Which of 15 films with (11-20) faces that contain scandium has a surface energy of 1.14 J/m², within 0.10 J/m²? The surface energy is calculated for one candidate at a time, with PET-OMAD-S in UPET. The table lists the mean nearest-neighbour distance of each candidate, taken from earlier calculations.

```
candidate          crystal structure    film  mean nearest-neighbour distance (Å)
Sc3InN4(11-20)                  R-3m   4.9 Å                               2.1601
Sc2TeSeO(11-20)                  R3m   3.7 Å                               2.3146
ScGa2InN4(11-20)                P3m1   8.4 Å                               1.9624
ScTaC2(11-20)                   R-3m   4.8 Å                               2.1576
ScNbC2(11-20)                   R-3m   9.5 Å                               2.1183
ScTlSe2(11-20)                  R-3m   3.9 Å                               2.6956
CaScTlN2(11-20)                  R3m   6.8 Å                               2.1421
LuScPt2Bi2(11-20)                R3m   9.3 Å                               2.7117
YSc2(11-20)                     R-3m   8.4 Å                               3.1353
LuScBiSb(11-20)                  R3m   6.4 Å                               2.8981
Ba2ScTaS6(11-20)                 R-3  14.1 Å                               2.5113
Y2ScGaN4(11-20)                  R3m   6.6 Å                               2.0784
ScTlS2(11-20)               P6_3/mmc   3.8 Å                               2.5997
ScGaO3(11-20)                    R3c  10.3 Å                               1.9063
NaScTeS(11-20)                   R3m   6.0 Å                               2.6271
```

Among films with (11-20) faces that contain scandium, a larger mean nearest-neighbour distance mostly goes with a lower surface energy, according to earlier results. The search uses this to choose the next candidate.

The search begins with Sc3InN4(11-20). Its surface energy is 2.69 J/m².

To bring the value down, the search moves to a larger mean nearest-neighbour distance. With 2.7117 Å, LuScPt2Bi2(11-20) is chosen, and it gives 1.08 J/m².

This crystal meets the target within the tolerance, which ends the search after two runs.